### Finding the pressure that gives HfTiS4 (P2/m) the wanted mean nearest-neighbour distance

At which pressure does the mean nearest-neighbour distance of HfTiS4 (P2/m) reach 2.4262 Å, within 0.0010 Å? We answer this with calculations using PBE+D3(BJ) in VASP. Only the settings 0, 1, 2 and 4 GPa can be used for the runs, so we have to pick from this list.

The calculation at 0 GPa comes first and gives 2.4486 Å.

So far the value is too high. Here some physics helps: pressure usually brings the atoms closer together. Following that, we try 1 GPa and get 2.4426 Å.

A linear estimate based on the last two runs points to about 3.7 GPa. At 4 GPa, the nearest available setting, the result is 2.4266 Å.

We have hit the target of 2.4262 Å closely enough, so no more runs are needed. In total the search took three runs.